### Tuning the density of IrRu3 (Pmm2) by biaxial strain in the (001) plane

The question is which biaxial strain in the (001) plane brings the density of IrRu3 (Pmm2) to 13.9 g/cm³, with a tolerance of 0.1 g/cm³. It is answered with PET-OMat-S calculations in UPET. The available settings are limited to 0, +1.5, +3 and +4.5 %.

A first run at +1.5 % yields 14.5 g/cm³. So far the result is too high. It is known that stretching a crystal usually lowers its density. This points to +3 % as the next setting, and it gives 14.2 g/cm³. The last two runs define a straight line that meets the target at about +4.5 %. Running at the nearest available setting, +4.5 %, gives 13.9 g/cm³. This meets the target within the tolerance. The search ends after three runs.